The strain normal to the plane of SiC (zinc blende) was calculated with CP2K at the PBE level for several values of the biaxial strain in the (001) plane, until a value of −1.28 % was reached within 0.10 %. The available settings are restricted to -2, -1, +1 and +2 %.

A value of 0.64 % resulted from the initial run at −1 %. The value obtained so far was too high. Since a crystal that is stretched in a plane usually gets thinner across it, the search moved to +2 %, which gave −1.31 %.

This result agrees with the target within the tolerance, so that no further runs were required. Exactly −1.28 % would be reached at approximately +1.95 %, as estimated by interpolation between the runs.